At what biaxial strain in the (001) plane does NbAlCuRu (Pmmm) reach a Fermi velocity of 5.06 ×10⁵ m/s, to within 0.02 ×10⁵ m/s? To find out, we run PBEsol calculations in Quantum ESPRESSO 7.5 at several settings. The settings available for a run are 0, +0.8, +1.6 and +2.4 %, and nothing in between.

To begin, we calculate at 0 %. The result is 5.13 ×10⁵ m/s. With the first run at the end of the range already too high, every remaining candidate lies on one side. The workflow picks +1.6 % and obtains 4.89 ×10⁵ m/s.

A straight line through the last two runs reaches the target at about +0.47 %. The nearest available setting is +0.8 %, which gives 5.01 ×10⁵ m/s. The search ends without a match. The target 5.06 ×10⁵ m/s lies between the results for 0 % and +0.8 %, which are neighbouring settings, but neither result is within the tolerance. The closest is +0.8 %, with 5.01 ×10⁵ m/s. A straight line between the two results reaches the target at about +0.47 %.

The runs described above are collected below in the order they were made.

```
strain (%)  mean Fermi velocity (×10⁵ m/s)
0                                     5.13
1.6                                   4.89
0.8                                   5.01
```